Among 10 crystals of three elements, the aim is to find a crystal with a shear modulus of 37.1 GPa, within 2.0 GPa. The calculations use SevenNet-l3i5 in SevenNet and treat one candidate at a time. The table below collects the mean nearest-neighbour distance of the candidates, as found in earlier calculations.

```
candidate  structure  mean nearest-neighbour distance (Å)
Li4CuF5       I4/mmm                               2.0141
B4P3N          P-43m                               1.7657
Na4LiF5         R-3m                               2.2796
Ti3Sn2Sb2       C2/m                               2.8153
Pt2SiGe       P2_1/m                               2.4706
LaFe3Si2      P6/mmm                               2.4842
CoPdGe         P-62m                               2.4324
Sr3MgO         Pm-3m                               2.9108
Cs2TaCl6       Fm-3m                               2.7252
ZrHfN        P-42_1m                               2.2487
```

Since earlier results for crystals of three elements show that those with a larger mean nearest-neighbour distance mostly have a lower shear modulus, the mean nearest-neighbour distance of each candidate offered a guide to where its shear modulus would lie.

Sr3MgO is calculated first. Its shear modulus is 17.4 GPa. The result is too low. Turning to a smaller mean nearest-neighbour distance, the next candidate is Cs2TaCl6 (2.7252 Å), which gives 2.9 GPa. Contrary to the rule of thumb, Cs2TaCl6 lies further from the target, which shows that the mean nearest-neighbour distance alone does not decide the result. The search goes on. With the value too low, a candidate with a smaller mean nearest-neighbour distance follows. CoPdGe, whose mean nearest-neighbour distance is 2.4324 Å, gives 36.8 GPa. The search ends here, as this crystal is the one that was looked for.